## Target minimum direct gap within crystals that contain oxygen

Among 12 crystals that contain oxygen, one with a minimum direct gap of 4.37 eV, within 0.10 eV, is sought. Each candidate gets its own PBE calculation in Quantum ESPRESSO 7.5.

The candidates, with formation energy as known from earlier calculations:

| candidate | structure | formation energy (eV/atom) |
|---|---|---|
| ZrHf2TiO8 | P2 | -3.3706 |
| Nb2PbO6 | R3 | -2.3934 |
| ZrHfO4 | Pmmn | -3.4471 |
| Rb2O | R-3m | -0.9144 |
| HgPb2B2O6 | R-3m | -1.4915 |
| TiCd2GeO6 | R3 | -1.8180 |
| LuY3O6 | Cm | -3.5223 |
| Li3VTe4O12 | P1 | -1.4263 |
| HfTi2Pb3O9 | P-3m1 | -2.3695 |
| BaCaHf2O6 | I-42m | -3.3342 |
| MgSi2SnO7 | C2 | -2.4308 |
| Sr2TiSnO6 | Amm2 | -2.6211 |

In crystals that contain oxygen, formation energy is a useful guide, since earlier results mostly pair a higher formation energy with a smaller minimum direct gap. ZrHfO4 is calculated first and gives 4.22 eV. That is below the target, so the next candidate should have a lower formation energy: LuY3O6, whose formation energy is -3.5223 eV/atom. It gives 4.35 eV. That matches the target of 4.37 eV within the tolerance. Search done after two runs.